This section describes a search for the biaxial strain in the (0001) plane that brings the minimum direct gap of GaAlN2 (P3m1) to 2.311 eV, within 0.020 eV. All runs use PBE in VASP 6.6.1. The set of admissible settings is restricted to 0, +1.2, +2.4 and +3.6 %.

At 0 %, the starting point, the calculation returns 2.391 eV. At the extreme setting used first, the computed value is too high. The remaining settings lie on a single side, and +2.4 % is taken next. It gives 2.192 eV.

On a linear estimate from the last two runs, the target lies near +1.0 %. The closest setting available is +1.2 %, and the result there is 2.303 eV. The result matches the target within the tolerance, and the workflow stops after three runs.